# Biaxial strain in the (0001) plane and the strain normal to the plane of BaLiAs (P-6m2)

Sought here is the biaxial strain in the (0001) plane at which BaLiAs (P-6m2) attains a strain normal to the plane of 0.889 %, within 0.080 %, as calculated with r2SCAN in VASP. Only the following settings are available for the runs: -2.4, -1.2, +1.2 and +2.4 %.

The search begins at +2.4 %, which gives -0.750 %. It is known that a crystal that is stretched in a plane usually gets thinner across it. As the current value is too low, the next setting is -1.2 %, and it gives 0.417 %. Drawing a straight line through the last two results puts the target near -2.7 %, so the next run is at -2.4 %. It gives 0.840 %. Since the result falls within the tolerance of the target, the search ends.